Search over biaxial strain in the (001) plane for the strain normal to the plane of TiMnPb2O6 (P4/mmm)

Target: strain normal to the plane of TiMnPb2O6 (P4/mmm) at 1.900 % ± 0.200 %. Variable: biaxial strain in the (001) plane. Method PBE, program VASP 6.6.1. Runs are available only at -2, -1, +1 and +2 %.

The first calculation, at +2 %, gives -1.570 %. Because a crystal that is stretched in a plane usually gets thinner across it, a value that is too low calls for a step toward -1 %. Run at -1 %: 0.876 %. From a linear fit to the last two runs, target near -2.3 %. Closest setting -2 % gives 1.806 %. This is within the tolerance around the target of 1.900 %, so the search ends here after three runs.